Here we're looking for the biaxial strain in the (0001) plane that gives Fe3PO7 (R3m) an in-plane stress of -2.2 GPa, within 0.4 GPa. The calculations are done with PET-OMat-S in UPET 0.3.1. The runs are limited to -2.4, -1.2, +1.2 and +2.4 %, with nothing in between.

At -2.4 %, the result is -4.0 GPa.

The value so far is too low, and we know that more stretching needs more tensile stress. That points us to +1.2 %, which gives 2.1 GPa.

From a straight line through the last two runs, the target should be around -1.3 %. We run at -1.2 %, the nearest available setting, and get -2.0 GPa.

This result meets the target within the tolerance, and with three runs made, we're finished.